## Solving for the biaxial strain in the (0001) plane at which Zn6SeS5 (P3m1) reaches a target in-plane stress

We seek the biaxial strain in the (0001) plane at which Zn6SeS5 (P3m1) has an in-plane stress of -2.1 GPa, within 0.2 GPa. The calculations use PET-OMat-S in UPET 0.3.1. The search is limited to the settings -1.5, -0.75, +0.75 and +1.5 %.

We start at +0.75 %. The result is 1.0 GPa. The value so far is too high. We know that more stretching needs more tensile stress. The next setting is therefore -1.5 %. It gives -2.2 GPa. The result is close enough to -2.1 GPa. No further run is needed.